For AuC6 (P6/mmm), find the pressure that gives a density of 5.920 g/cm³, to within 0.050 g/cm³. You compute each setting with PBEsol in VASP. For this task, you pick your runs from 0, 3, 6, 9 and 12 GPa and from nothing else.

The search begins at 0 GPa, which gives 5.242 g/cm³. The current value is too low. From physics we know that pressure raises the density, so 3 GPa is the sensible next choice. It yields 5.705 g/cm³. Still short of the target, you push on to 9 GPa. The result is 6.117 g/cm³. A straight line through the two latest points meets the target at roughly 6.1 GPa. At 6 GPa, the nearest setting, the result is 5.933 g/cm³. The value is within the tolerance, and the search ends after four runs.

Here are all the runs so far, listed in the order in which they were done.

| pressure (GPa) | density (g/cm³) |
|---|---|
| 0 | 5.242 |
| 3 | 5.705 |
| 9 | 6.117 |
| 6 | 5.933 |